Which of 11 crystals that contain tin has a volume per atom of 23.8 Å³, within 0.6 Å³? We calculate the volume per atom one candidate at a time with PBE+D3(BJ) in the unnamed code. The candidates and their known mean atomic masses:

| candidate | structure | mean atomic mass (u) |
|---|---|---|
| TiSn2SeS5 | P3m1 | 58.28 |
| PtSn2Se6 | R-3 | 100.70 |
| CdSnSbI | Pmmn | 119.94 |
| TiNb2SnS8 | P3m1 | 50.74 |
| ZnCu2SnO4 | P4mm | 46.90 |
| Zn3Sn5O8 | P4mm | 57.36 |
| PtSnSe4 | C2/m | 104.95 |
| SnSO | P4/nmm | 55.59 |
| SnSbCl | P3m1 | 91.97 |
| TaSnS4 | P2/m | 71.32 |
| Sn4Se3S5 | Cm | 72.67 |

Among crystals that contain tin, a higher mean atomic mass mostly goes with a larger volume per atom, according to earlier results. This guides our choice of candidates.

SnSbCl comes first. Its volume per atom is 30.0 Å³. Since the value is too high, we choose Zn3Sn5O8, with a lower mean atomic mass of 57.36 u, and obtain 17.0 Å³. A straight line through the last two results places the target at a mean atomic mass of about 75.46 u. Among the remaining candidates, Sn4Se3S5 comes nearest, with 72.67 u, and gives 23.7 Å³. This meets the target 23.8 Å³, so this crystal is the one we look for. The search ends after three runs.